The task was to determine at which pressure LaYAl2O6 (Imm2) has a mean nearest-neighbour distance of 1.9619 Å to within 0.0020 Å. I answered it with PBEsol runs in Quantum ESPRESSO. My runs are restricted to a fixed set of settings, namely 0, 3, 6, 9 and 12 GPa.

The first run, at 0 GPa, gave 1.9808 Å.

So far the result is too high. It is known that pressure usually brings the atoms closer together. On that basis I continued with 6 GPa, which gave 1.9623 Å.

The result lies within the tolerance of the target, so no further runs are needed.